## Finding the biaxial strain in the (111) plane at which ZrCu (CsCl type) reaches a target in-plane stress

Calculations with PBE in GPAW are used to find the biaxial strain in the (111) plane at which the in-plane stress of ZrCu (CsCl type) equals 2.63 GPa to within 0.50 GPa. Within this work, runs are possible at -3, -1.5, +1.5 and +3 % and at no other settings.

First, +3 % is tried, giving 5.13 GPa. It is known that more stretching needs more tensile stress. With the present value too high, the next run therefore uses +1.5 %, which yields 2.67 GPa. Here the tolerance is met, and the search stops after two runs in total.